# Search for a target surface energy among films that contain indium

A crystal with a surface energy of 1.147 J/m² within 0.040 J/m² is sought among 14 films that contain indium. The calculations, performed one candidate at a time, employ SevenNet-0 in SevenNet. The mean nearest-neighbour distance of each candidate, known from earlier calculations, is listed below.

```
candidate         crystal structure    film  mean nearest-neighbour distance (Å)
TaInO4(010)                    P2/c  11.6 Å                               1.9651
Y2Sc2InN5(110)               I4/mmm   9.5 Å                               2.2579
In2TeS(110)                  Pmn2_1   7.8 Å                               2.7309
KIn2AgSe2(11-20)              P-3m1   8.1 Å                               2.8223
In6Sb2AsP3(010)                  Cm  19.5 Å                               2.6304
YScAlInN4(010)                   Cm   5.3 Å                               1.9706
AlIn2SbP2(100)                 I4mm   3.7 Å                               2.4582
In3Sb2As(11-20)                P3m1   9.0 Å                               2.7547
InSb(110)               zinc blende   9.4 Å                               2.8365
AlInS3(10-10)                   R-3   5.5 Å                               2.2786
In2O3(010)                     Pbcn  11.1 Å                               2.1395
In4NiAg(100)                   I422  10.2 Å                               2.7038
AlInAs2(11-20)                  R3m   6.2 Å                               2.4995
ZrTiInN(11-20)                P-6m2   6.4 Å                               2.3099
```

Among films that contain indium, previous calculations indicate that a larger mean nearest-neighbour distance generally accompanies a lower surface energy, and the selection is made accordingly.

The first candidate is KIn2AgSe2(11-20), with a calculated surface energy of 0.236 J/m².

The result being too low, the search proceeds to In2O3(010), whose mean nearest-neighbour distance of 2.1395 Å is smaller. It returns 1.128 J/m².

This identifies the crystal sought, and no further candidates need to be examined.